Identification of a crystal with a given band gap among crystals that contain nitrogen

This section searches 10 crystals that contain nitrogen for a band gap of 0.779 eV within 0.030 eV, calculating one candidate at a time with r2SCAN in VASP. Before these calculations, the structures were relaxed with rev-vdW-DF2.

The table below gives the known mean atomic mass of every candidate.

```
candidate  structure  mean atomic mass (u)
AlB3Sb2N2       Pmm2                  41.4
Sc3AlB2N6       Amm2                  22.3
AlBN2           Pmmn                  16.5
B2SbN          P-6m2                  39.3
ZnGeN2         P-6m2                  41.5
AlB3As2N2       Pmm2                  29.7
B2AsN           Pmm2                  27.6
BSbN2          P-6m2                  40.1
AlB3P2N2        Pmm2                  18.7
B2PN            C2/m                  16.7
```

The selection relies on a trend found earlier for crystals that contain nitrogen: a higher mean atomic mass mostly accompanies a smaller band gap. The first calculation, for AlB3Sb2N2, yields a band gap of 0.000 eV. The value lies below the target. Choosing a lower mean atomic mass, the next candidate is B2SbN at 39.3 u, giving 0.000 eV. Since the value is too low, the search moves to a lower mean atomic mass and takes AlB3As2N2 (29.7 u), which yields 0.584 eV. A straight line through the last two results places the target at a mean atomic mass of about 26.5 u. Of the remaining candidates, B2AsN comes nearest (27.6 u), and it gives 0.774 eV. This crystal is therefore the one sought, and the search ends.